## Target density: candidates among crystals of space group Imm2

Using VASP with r2SCAN, we calculate the density of 12 crystals of space group Imm2 one by one until one comes to 5.925 g/cm³, within 0.200 g/cm³.

For every candidate, the mean atomic mass is known beforehand and given below.

```
candidate    mean atomic mass (u)
Zn2CdHg2S5                  80.47
Au3Sn                      177.41
Zn4CdSe4S                   72.19
B3P2N                       18.06
NbIrRu2O8                   51.27
Cd4HgTe3Se2                119.10
Cu2SiSeS2                   49.71
Cd5TeSeS3                   86.48
ZrHfS                      100.59
In4Cu4SeS7                  63.55
Zn5Te2Se2S                  77.21
Al4GaSb5                    78.65
```

For crystals of space group Imm2, earlier results link a higher mean atomic mass to a higher density in most cases. Candidates are picked with this in mind.

We begin with Zn4CdSe4S, which gives 5.168 g/cm³. This is too low, so the next candidate has a higher mean atomic mass: Zn2CdHg2S5, with 80.47 u. It gives 5.783 g/cm³. This is within the tolerance, so this crystal is the one sought.